Screening crystals that contain silicon for one particular mean nearest-neighbour distance

Which of 14 crystals that contain silicon has a mean nearest-neighbour distance of 2.588 Å, within 0.030 Å? The mean nearest-neighbour distance is calculated with PET-MAD-S 1.6 in UPET 0.3.1, one candidate at a time.

The following table lists the known mean atomic mass of each candidate:

\begin{tabular}{lr}
\hline
candidate & mean atomic mass (u) \\
\hline
CoNi3Si4 (Pm) & 43.4 \\
Zn2SiGeN4 (Pc) & 35.9 \\
NbSiC2 (P3m1) & 36.3 \\
Fe2SiP (Pmc2\_1) & 42.7 \\
NbSi4C5 (P3m1) & 26.5 \\
Si7Sn (R3m) & 39.4 \\
Si3GeO8 (Fmm2) & 23.7 \\
Si3Ge5Pb2 (R3m) & 86.2 \\
Ge2SiN4 (P2\_1/m) & 32.8 \\
Zr4SiGe7 (Cm) & 75.1 \\
W2Si3Ge (Cm) & 87.4 \\
Si3Ge (C2/m) & 39.2 \\
Si7GeC8 (P3m1) & 22.8 \\
TaSi2C3 (P3m1) & 45.5 \\
\hline
\end{tabular}

The choice of candidates draws on a trend seen in crystals that contain silicon. There, a higher mean atomic mass mostly goes with a larger mean nearest-neighbour distance. First up is Si3GeO8, with a result of 1.612 Å. That is too low, so the next candidate should have a higher mean atomic mass. The choice is Si3Ge5Pb2, whose mean atomic mass is 86.2 u. It gives 2.486 Å. This is below the target. A candidate with a higher mean atomic mass should help, and W2Si3Ge has one, at 87.4 u. Its result is 2.598 Å. The result falls within the tolerance. This is the crystal the search set out to find.